The task is to find the pressure at which the maximum atomic spin moment of Ni3Pd (Fm-3m) reaches 0.588 μB, within 0.005 μB. We answer this with PBE calculations in FLEUR. Before these calculations, the structures had been relaxed with PBEsol. The workflow can run calculations only at 0, 3, 6 and 12 GPa.

Our first setting is 3 GPa. The result is 0.611 μB. The result lies above the target. A second run at 12 GPa is needed to find the direction, and it gives 0.532 μB.

The linear estimate from the last two runs is about 5.6 GPa, so the next run is at 6 GPa, the nearest available setting. It gives 0.589 μB. This meets the target within the tolerance, and the search is complete after three runs.

The following table gives each run from the steps above, in the order in which they were made.

| pressure (GPa) | max. spin moment of an atom (μB) |
|---|---|
| 3 | 0.611 |
| 12 | 0.532 |
| 6 | 0.589 |